Finding the strain along [001] under uniaxial stress that sets the volume per atom of Ba2NbFeO6 (P4/mmm)

We seek the strain along [001] under uniaxial stress that brings the volume per atom of Ba2NbFeO6 (P4/mmm) to 13.627 Å³. The tolerance is 0.010 Å³. Calculations use r2SCAN in the unnamed plane-wave code. Calculations are available only at 0, +1.2, +2.4 and +3.6 %.

The first run, at 0 %, gives 13.451 Å³. The value so far is too low. Since stretching a crystal usually gives it more volume, the next run uses +1.2 %. It gives 13.538 Å³. A linear estimate from the last two runs gives about +2.4 %. We run at +2.4 %, the closest setting, and obtain 13.628 Å³. It matches the target of 13.627 Å³ within the tolerance. No further runs are needed.